The task is to pick, from 8 crystals that contain cobalt, a crystal whose longitudinal speed of sound is 5.740 km/s, give or take 0.080 km/s. Each candidate is calculated in turn with SevenNet-l3i5, using SevenNet.

To guide the search, we can use the mean atomic mass, which is known for all candidates. Here it is:

```
candidate	mean atomic mass (u)
HfCo2SiGe (Cmcm)	79.4
TiCo6SiGe5 (P6mm)	61.0
AlCoAg (R3m)	64.6
CoRuSi4 (R-3m)	45.4
CrFeCoMo3B4 (Pm)	49.8
Al8Co3Ir5 (Pmmm)	84.6
FeCoNiSi6 (Imm2)	38.0
Mn2CoNi (P2/m)	56.9
```

Earlier results for crystals that contain cobalt show that those with a higher mean atomic mass mostly have a lower longitudinal speed of sound. We can use this to guide our choice among the candidates. Our first choice is Mn2CoNi, and the calculation gives 7.027 km/s. To bring the value down, a crystal with a higher mean atomic mass is needed. HfCo2SiGe, with a mean atomic mass of 79.4 u, gives 5.044 km/s. Too low. So the next pick has a lower mean atomic mass. AlCoAg, with 64.6 u, gives 5.067 km/s. Since the value is too low, a crystal with a lower mean atomic mass is chosen next. This is TiCo6SiGe5, with 61.0 u, and it gives 5.831 km/s. Here the search stops without a result. If we follow the rule that guided it and look at the values gathered so far, the mean atomic mass we are after should be between 61.0 u and 64.6 u. No untried candidate sits inside those bounds. Of all the crystals we computed in four runs, TiCo6SiGe5 came closest, with a value of 5.831 km/s.